This report covers a search for the strain along [010] under uniaxial stress that gives NbRuO4 (Cmmm) a density of 6.420 g/cm³ within 0.010 g/cm³, based on PBEsol calculations in Quantum ESPRESSO. The available settings are limited to -2.4, -1.2, 0, +1.2 and +2.4 %, and no runs are possible in between.

A first run at 0 % gives a value of 6.465 g/cm³. Status: the value is too high. It is known that stretching a crystal usually lowers its density. Setting +2.4 % lies on the side this indicates, and its result is 6.361 g/cm³. By a linear estimate the target lies at about +1.0 %. The nearest setting, +1.2 %, is run next and gives 6.413 g/cm³. That meets the target of 6.420 g/cm³ within the set tolerance, so no further runs are needed.